# Biaxial strain in the (0001) plane as a control on the minimum direct gap of Al2SeS (P-6m2)

Using PBE+D3(BJ) in CP2K 2026.2, the biaxial strain in the (0001) plane is varied until the minimum direct gap of Al2SeS (P-6m2) lies within 0.02 eV of 1.93 eV. Only the settings -1.6, -0.8, 0, +0.8 and +1.6 % were available for the runs.

The search begins at 0 %, with a result of 2.30 eV. The result lies above the target. To find out which way to move, the next run is made at -1.6 %, which gives 2.33 eV.

The wrong direction was taken, so +1.6 %, on the other side, is tried next. It yields 1.93 eV. This is within the tolerance, and the search ends after three runs.

The complete set of runs, in the order in which they were made, is given in the table below.

```
strain (%),minimum direct gap (eV)
0,2.30
-1.6,2.33
1.6,1.93
```